**Matching a target elastic constant C12 among crystals of space group P4/mmm**

The question was which of 10 crystals of space group P4/mmm had an elastic constant C12 of 217.32 GPa, within 8.00 GPa. The elastic constant C12 was calculated for one candidate at a time with PET-OMAD-S in UPET.

Values of mean nearest-neighbour distance from earlier calculations were available for all candidates and are given below.

```
candidate	mean nearest-neighbour distance (Å)
TaRh	2.766
Cd2Sn2TeSe3	2.928
Hf2CN	2.275
NbAlRu2	2.643
Al2RhIr	2.581
NbVC2	2.152
Zn2CuAg	2.568
TaMoN2	2.168
Na5ICl4	2.913
InAg6Si	2.837
```

Earlier results for crystals of space group P4/mmm showed that those with a larger mean nearest-neighbour distance mostly had a lower elastic constant C12, and this guided the choice of candidates. The first candidate was Al2RhIr, whose elastic constant C12 came out as 148.50 GPa. A candidate with a smaller mean nearest-neighbour distance was needed because the result was too low. Hf2CN, with 2.275 Å, gave 178.48 GPa. Too low. The search moved to a smaller mean nearest-neighbour distance and chose NbVC2, at 2.152 Å, which gave 220.50 GPa. The search ended here, since this was the crystal that had been sought.